### A search among films with (11-20) faces for a chosen surface energy

Which of 15 films with (11-20) faces has a surface energy of 0.347 J/m², within 0.070 J/m²? The surface energy is calculated for one candidate at a time, with SevenNet-0 in SevenNet.

From earlier calculations, we already have the mean nearest-neighbour distance for each candidate:

| candidate | crystal structure | film | mean nearest-neighbour distance (Å) |
|---|---|---|---|
| Al2O3(11-20) | R-3c | 9.6 Å | 1.838 |
| Sc2O3(11-20) | P-3m1 | 10.1 Å | 2.036 |
| Hf3N2(11-20) | R3m | 4.8 Å | 2.111 |
| ZrHfCN(11-20) | R3m | 6.5 Å | 2.145 |
| Cu2TeSe(11-20) | P-6m2 | 8.1 Å | 2.526 |
| Pb2SeS(11-20) | R-3m | 4.3 Å | 2.749 |
| Ga3SbAs2(11-20) | P3m1 | 4.1 Å | 2.486 |
| Y2ScAlN4(11-20) | R-3m | 8.2 Å | 2.130 |
| LiGaO2(11-20) | R-3m | 4.4 Å | 1.912 |
| AlIn2Sb2As(11-20) | P3m1 | 8.9 Å | 2.646 |
| In4CdSb4S(11-20) | R3m | 9.1 Å | 2.739 |
| GeTe(11-20) | R3m | 8.5 Å | 2.769 |
| CoNiSi4(11-20) | R-3m | 5.7 Å | 2.279 |
| SnPb2SeS2(11-20) | P3m1 | 4.3 Å | 2.695 |
| NiCu(11-20) | R-3m | 5.0 Å | 2.396 |

A rule from earlier results applies to films with (11-20) faces. Those with a larger mean nearest-neighbour distance mostly have a lower surface energy. So the mean nearest-neighbour distance guides the choice.

The search begins with NiCu(11-20). It gives 1.771 J/m².

The value is above the target. Next is Pb2SeS(11-20), with a larger mean nearest-neighbour distance of 2.749 Å. It gives 0.155 J/m².

Linear estimate: mean nearest-neighbour distance near 2.707 Å. Of the remaining crystals, SnPb2SeS2(11-20) is closest (2.695 Å). The calculation gives 0.121 J/m².

This goes against the rule of thumb. SnPb2SeS2(11-20) moved the result away from the target. Other factors matter besides mean nearest-neighbour distance. The search continues. The next candidate, Cu2TeSe(11-20), has a smaller mean nearest-neighbour distance of 2.526 Å and gives 0.035 J/m².

The result for Cu2TeSe(11-20) moved away from the target. The rule of thumb failed here. Mean nearest-neighbour distance is not all that counts. The search goes on. Since the result is below the target, a crystal with a smaller mean nearest-neighbour distance comes next. Ga3SbAs2(11-20), at 2.486 Å, gives 0.346 J/m².

The result matches 0.347 J/m² within the tolerance. The search among the crystals stops here.